## Determination of the share of O replaced by S that sets the maximum zone-centre vibration frequency of ZnO (zinc blende)

Target: a maximum zone-centre vibration frequency of 343.7 cm⁻¹ for ZnO (zinc blende), within 10.0 cm⁻¹. Variable: share of O replaced by S. Method: PBE in VASP. Only the settings 0, 25, 50, 75 and 100 % are accessible to the calculations.

A first calculation at 75 % gives 374.5 cm⁻¹. This is above the target. One run does not show which direction lowers the value, so a second run is made at 25 %. It gives 445.6 cm⁻¹.

By a linear estimate through the last two points, the target lies at about 97 %. The next run uses 100 % and yields 309.1 cm⁻¹. Final state of the search: no setting within the tolerance. The results for the neighbouring settings 75 % and 100 % enclose 343.7 cm⁻¹. Of the two, 75 % comes closest, at 374.5 cm⁻¹. The straight-line estimate for reaching the target is about 87 %.